**Finding the biaxial strain in the (0001) plane that gives V2AlC (P6_3/mmc) a chosen in-plane stress**

We look for the biaxial strain in the (0001) plane that brings the in-plane stress of V2AlC (P6_3/mmc) to 6.60 GPa, within 0.70 GPa, using PBEsol calculations in GPAW. Only the settings -2, -1, +1 and +2 % are available for runs.

The search starts at -2 %, which gives -7.99 GPa. So far the value is too low, and more stretching needs more tensile stress. Hence the next run uses -1 %. Result: -3.83 GPa. The change was in the right direction but too small, so the next run is further on, at +1 %. It gives 3.52 GPa. A straight line through the last two runs reaches the target at about +1.8 %. The nearest available setting is +2 %, which gives 6.69 GPa. The target 6.60 GPa is met within the tolerance, and the search ends.